We look for the shear strain between [1-100] and [11-20] that brings the minimum direct gap of AlGaSbAs (R3m) to 0.352 eV, within 0.010 eV, using PBEsol calculations in GPAW 26.7.0. Only the settings 0, +1.5, +3 and +4.5 % are available for calculation.

We start at 0 % and obtain 0.415 eV. No setting lies past the first one, and that first run gives a value that is too high. The search therefore turns to the remaining side and tries +1.5 %, which produces 0.351 eV. This one is within the tolerance, and the search finishes. Interpolating between the runs, exactly 0.352 eV would fall at about +1.48 %.